Among 9 films that contain tellurium, which one has an electron affinity of 1.85 eV, within 0.03 eV? HSE06 calculations in VASP are run for one candidate at a time. Structures were relaxed with PBE before these calculations. Known band gap, taken from earlier calculations, per candidate:

| candidate | crystal structure | film | band gap (eV) |
|---|---|---|---|
| Sc2GeTe4(100) | I-4m2 | 8.9 Å | 1.2 |
| Ge3TeSeS(010) | Cm | 6.0 Å | 1.3 |
| PbTe(001) | rock salt | 13.1 Å | 1.6 |
| HgTe(110) | zinc blende | 7.0 Å | 1.3 |
| GeTe(11-20) | R3m | 8.4 Å | 1.2 |
| SnPbTeS(010) | Cm | 4.4 Å | 1.8 |
| Ge2Sb2Te5(010) | Cm | 6.1 Å | 1.0 |
| Zn3TeSe2(110) | – | 12 Å, Te at the surface | 2.3 |
| BaTe(110) | rock salt | 5.0 Å | 3.1 |

For films that contain tellurium, earlier results indicate that the electron affinity is mostly smaller where the band gap is larger. The search uses this to decide which candidate to try.

Run 1 is Ge2Sb2Te5(010). Its electron affinity comes out as 3.84 eV. That is too high. So the next candidate has a larger band gap: BaTe(110), with 3.1 eV. It gives 1.83 eV. This is the crystal searched for. The search ends.